This memo reports a search for the biaxial strain in the (0001) plane at which AlP (wurtzite) has a density of 2.414 g/cm³, to within 0.005 g/cm³. All runs use PBEsol in VASP 6.6.1. Runs are available only at -2.25, -1.5, -0.75 and 0 %.

First, at 0 %: 2.351 g/cm³. So far the value is too low, and stretching a crystal usually lowers its density. On that basis -0.75 % is next. Outcome: 2.378 g/cm³. Drawing a straight line through the last two results puts the target near -1.75 %. At -1.5 %, the nearest setting available, the result is 2.404 g/cm³. Since the last step moved toward the target without reaching it, the next run is at -2.25 %. Result: 2.431 g/cm³. No available setting meets the target. Neighbours -2.25 % and -1.5 % bracket 2.414 g/cm³, yet both miss the tolerance. Closest: -1.5 %, at 2.404 g/cm³. Linear interpolation puts the target at about -1.78 %.